The aim is to find the biaxial strain in the (001) plane at which Fe3NiB2 (Cmcm) has a maximum atomic spin moment of 2.11 μB, to within 0.01 μB. I use LDA in CP2K. The geometries come from an earlier relaxation with r2SCAN. Runs are available at -2, -1, 0, +1 and +2 % and at no other settings.

My first run is at 0 %. It gives 2.19 μB.

Too high so far. I probe +2 % to see which way the value moves, and obtain 2.27 μB.

Fitting a straight line to the last two runs, I expect the target near -2.0 %. The run at -2 %, the nearest option, gives 2.11 μB.

The value is close enough to 2.11 μB, so I end the search after three runs.

The table below lists every run described above, in the order I made them.

```
strain (%)  max. spin moment of an atom (μB)
0                                       2.19
2                                       2.27
-2                                      2.11
```